# Finding the biaxial strain in the (0001) plane that gives Na2Be3S4 (P-6m2) a chosen minimum direct gap

We want the biaxial strain in the (0001) plane that brings the minimum direct gap of Na2Be3S4 (P-6m2) to 3.51 eV, to within 0.01 eV. Calculations with HSE06@PBE in GPAW are used to find it. All structures were first relaxed with PBEsol and then used as they were. Calculations are available only at the following settings: -1.2, 0, +1.2 and +2.4 %.

A first run at 0 % yields 3.46 eV. The result lies below the target. A second run at -1.2 % is needed to find the direction, and it gives 3.41 eV. Fitting a straight line to the last two runs places the target at about +1.2 %. We take +1.2 %, the nearest available setting, which yields 3.51 eV. With that, the target is reached within the tolerance and the workflow stops.